Which of 11 crystals that contain titanium has a formation energy of -2.1077 eV/atom, within 0.1000 eV/atom? The formation energy is calculated with PBE in VASP 6.6.1, one candidate at a time.

From earlier calculations we already know the mean nearest-neighbour distance of every candidate. These values are collected in the following table.

```
candidate,structure,mean nearest-neighbour distance (Å)
ZrTi2MoO8,C222,1.996
TiCo6Si3Ge3,P3m1,2.392
CaTiCuO4,I4mm,1.998
TiAl2Co,Heusler,2.625
Ti3MoSi4,Pm,2.475
Ti2Co2MoSi3,Cmcm,2.347
HfTiAlCuO6,R3,1.932
TiCoNiSi6,I4mm,2.355
TiTaAl5Co,P4/mmm,2.687
TiVW,Imma,2.705
HfTi2Ta2Si5,R3m,2.570
```

Earlier calculations on crystals that contain titanium show that the formation energy mostly increases with the mean nearest-neighbour distance. This rule, which we apply only to crystals that contain titanium, guides the choice.

A calculation for Ti3MoSi4 comes first and yields -0.6378 eV/atom. Since the value is too high, we look for a smaller mean nearest-neighbour distance. CaTiCuO4, at 1.998 Å, gives -2.1004 eV/atom. This is the crystal we were looking for, so the search ends after two runs.